Among 9 crystals of space group Immm, one with a longitudinal speed of sound of 4.904 km/s, within 0.100 km/s, was sought. Candidates were calculated one after another with MACE-MPA-0, using MACE. For all candidates, the mean atomic mass was known beforehand:

\begin{tabular}{lr}
\hline
candidate & mean atomic mass (u) \\
\hline
Ca2Mg2CdO5 & 32.12 \\
Ti3CN2 & 30.60 \\
BaSrCu6O8 & 45.89 \\
Ti2NbN3 & 38.44 \\
ZrHf2SnO8 & 57.91 \\
K2TiO3 & 29.01 \\
Cu2Ru & 76.05 \\
Y3SbP2 & 75.07 \\
Sr2CuS2O & 53.15 \\
\hline
\end{tabular}

The choice of candidates followed earlier results for crystals of space group Immm, in which a higher mean atomic mass mostly came with a lower longitudinal speed of sound.

1. The calculation for Ca2Mg2CdO5, the starting candidate, gave 7.219 km/s.
2. Since the value exceeded the target, the next candidate was Sr2CuS2O, with a higher mean atomic mass of 53.15 u. Its result was 4.613 km/s.
3. Drawing a straight line through the previous two results pointed to a mean atomic mass of about 50.80 u. Among those left, BaSrCu6O8 (45.89 u) was closest. Its result was 4.875 km/s.

This was the crystal sought, and the search ended after three runs.